## A target Young's modulus among crystals of space group Cm

Calculations with PET-MAD-S 1.6 in UPET are made, candidate by candidate, to find which of 10 crystals of space group Cm reaches a Young's modulus of 94 GPa within 7 GPa.

For each candidate, the mean nearest-neighbour distance has been obtained in earlier calculations. The values are as follows.

| candidate | mean nearest-neighbour distance (Å) |
|---|---|
| Al6SbAs3P2 | 2.4346 |
| Al2GaIn3N6 | 1.9658 |
| Mg2Zn2TeSe3 | 2.5141 |
| Y2ScAlGaN5 | 2.1092 |
| TiTa2Nb3N6 | 2.1553 |
| AlGaIn3Sb4As | 2.6506 |
| Cd4Hg3Te6Se | 2.7916 |
| SiGe6Sn4C | 2.3141 |
| Mg6Se5S | 2.5368 |
| Al4AsP3 | 2.3798 |

Earlier results for crystals of space group Cm show that those with a larger mean nearest-neighbour distance mostly have a lower Young's modulus. For crystals of space group Cm, this is used to guide the choice.

The search starts with AlGaIn3Sb4As, which gives 63 GPa. With the result too low, Mg6Se5S is calculated next, as its mean nearest-neighbour distance of 2.5368 Å is smaller. The value obtained is 47 GPa. For Mg6Se5S, the result departs from the target, against the expected tendency. This shows that more than the mean nearest-neighbour distance is involved. The search proceeds. As the last value lies below the target, Al4AsP3, with a smaller mean nearest-neighbour distance of 2.3798 Å, follows. It yields 114 GPa. A straight line through the last two results puts the target at a mean nearest-neighbour distance of about 2.4267 Å. Of the remaining candidates, Al6SbAs3P2 comes nearest (2.4346 Å) and gives 99 GPa. This result is close enough to 94 GPa, and the crystal is taken as the one sought. In total, four runs were made.